This search goes through 11 crystals of space group P3m1 to find one with a density of 5.81 g/cm³, within 0.06 g/cm³. The density is calculated for one candidate at a time, using rev-vdW-DF2 in VASP. The mean atomic mass is already known for every candidate, as listed below.

```
candidate	mean atomic mass (u)
Hf2SnTe2Se4	116.31
In2GeSb2Te7	119.92
BiSbS3	85.38
Ge2BiSbS5	70.70
ScGe2SbSe5	78.54
InGe2BiSe5	95.99
Si6Ge3Sn2C5	42.74
TiWSe2S2	75.63
ScGe2BiSe5	88.23
Ge2Sb2Te5	114.09
Sb2PCl	77.49
```

For crystals of space group P3m1, earlier results suggest that the mean atomic mass and the density tend to rise together: a higher mean atomic mass mostly means a higher density. That guides which candidate to try.

Starting with Sb2PCl, we get 4.94 g/cm³. The result is below the target, so we move to a higher mean atomic mass and try InGe2BiSe5, at 95.99 u. It gives 6.25 g/cm³. A linear estimate from the last two results points to a mean atomic mass of roughly 89.78 u. The closest remaining candidate is ScGe2BiSe5, at 88.23 u, which gives 5.83 g/cm³. This is close enough to the target of 5.81 g/cm³, so the search ends with this crystal after three runs.